Screening films with (110) faces by ionisation energy

We want a crystal among 11 films with (110) faces whose ionisation energy is 2.802 eV to within 0.200 eV. Each candidate is calculated separately with PBE in Quantum ESPRESSO. Each candidate's band gap is already available from earlier calculations, as shown here.

```
candidate     crystal structure                     film  band gap (eV)
Sr2SeS(110)              P4/mmm                    9.3 Å            2.5
CaO(110)              rock salt                    6.8 Å            2.2
Ba2AgSb(110)            Heusler                    8.9 Å            0.2
ZrSiO4(110)            I4_1/amd                    9.4 Å            4.2
MgO(110)                      –  14 Å, Mg at the surface            2.1
KNaGeF6(110)              F-43m                    8.8 Å            5.3
KCl(110)              CsCl type                   10.8 Å            4.2
Al2InN3(110)             Cmc2_1                    9.8 Å            1.6
GeSn(110)           zinc blende          4.4 Å, H-capped            1.4
CsH(110)              CsCl type                    8.2 Å            2.0
PbSnS2(110)              Pmc2_1                    8.9 Å            1.3
```

In earlier results on films with (110) faces, the ionisation energy was mostly higher for those with a larger band gap. This trend guides the choice.

The first calculation, for CaO(110), gives an ionisation energy of 3.717 eV. The value is too high. Moving to a smaller band gap, we take GeSn(110), whose band gap is 1.4 eV, and obtain 4.943 eV. The rule of thumb fails for GeSn(110), whose result is further from the target. Since the band gap does not tell the whole story, the search continues. To bring the value down, the next choice has a smaller band gap: Ba2AgSb(110), with 0.2 eV, giving 2.936 eV. That matches the target of 2.802 eV, and the search among the crystals stops here.